## The volume per atom of TiSn3Se4S4 (C2/m) as the biaxial strain in the (010) plane is varied

This section finds the biaxial strain in the (010) plane that gives TiSn3Se4S4 (C2/m) a volume per atom of 25.6 Å³, within 0.1 Å³. All runs used r2SCAN as implemented in VASP. Only 0, +1, +2 and +3 % are available as settings for the runs.

A first calculation at +1 % yields 24.9 Å³. It is known that stretching a crystal usually gives it more volume. The result so far was too low, so the next setting was +3 %. This gave 25.6 Å³. With 25.6 Å³ at +3 %, the target is met after two runs.